# Going through sheets that contain gallium to match a band gap

Here we have 8 sheets that contain gallium, and we want the one whose band gap is 2.32 eV, give or take 0.07 eV. The band gap of each candidate gets calculated with PBE+D3(BJ) in GPAW 26.7.0, one after the other.

Here is the mean nearest-neighbour distance for every candidate, taken from earlier calculations:

| candidate | form | mean nearest-neighbour distance (Å) |
|---|---|---|
| GaCuI4 | single layer | 2.806 |
| GaTlTeSe | turned 180°, Te over Se | 2.655 |
| Ga3InSe2S2 | 2 layers | 2.421 |
| Ga2In2Se3S | single layer | 2.482 |
| Ga2SeS | turned 180°, Se over Ga | 2.419 |
| Ga2In4TeSe5 | single layer | 2.598 |
| Ga2TeSe | parallel, Te over Se | 2.518 |
| Ga6SeS5 | single layer | 2.371 |

Earlier results for sheets that contain gallium show that those with a larger mean nearest-neighbour distance mostly have a smaller band gap, so we use that to choose.

First up is GaCuI4, at 0.00 eV. Below the target. Next is Ga2SeS, whose mean nearest-neighbour distance is smaller at 2.419 Å, giving 1.70 eV. The result lies below the target. The next candidate therefore has a smaller mean nearest-neighbour distance, namely Ga6SeS5 at 2.371 Å, and gives 2.32 eV. This is the crystal that meets 2.32 eV, and we stop.